## Adjusting the pressure to bring KNaTa2O6 (Amm2) to a target minimum optical phonon frequency

KNaTa2O6 (Amm2): which pressure gives a minimum optical phonon frequency of 57.0 cm⁻¹, to within 1.0 cm⁻¹? Calculations with PBEsol in VASP should answer this. Calculations are limited to the settings 0, 2.5, 5, 7.5 and 10 GPa.

Began at 0 GPa and got 40.5 cm⁻¹. A value below the target at the end of the range leaves only one direction open. The run with 5 GPa comes next and gives 65.8 cm⁻¹. A straight line through the last two runs reaches the target at about 3.3 GPa. Nearest available setting is 2.5 GPa, which gives 56.9 cm⁻¹. That meets the target of 57.0 cm⁻¹ within tolerance. No further runs needed.